Question: which biaxial strain in the (0001) plane gives MnNiP (P-62m) a mean nearest-neighbour distance of 2.221 Å, within 0.005 Å? It is answered by runs with LDA in GPAW. Results can be obtained for -1.5, 0, +1.5 and +3 %, and for no other settings.

A first calculation at 0 % yields 2.211 Å. Next step: +3 %, chosen because the value is too low and stretching a crystal usually moves its atoms apart. This run gives 2.255 Å. Since the target falls between the values at 0 % and +3 %, +1.5 % is tried, giving 2.234 Å. Between the neighbouring settings 0 % and +1.5 % the result passes the target of 2.221 Å, yet both miss the tolerance. So the search ends without a match. 0 % comes closest with 2.211 Å, and a straight line between the two points gives about +0.7 % for the target.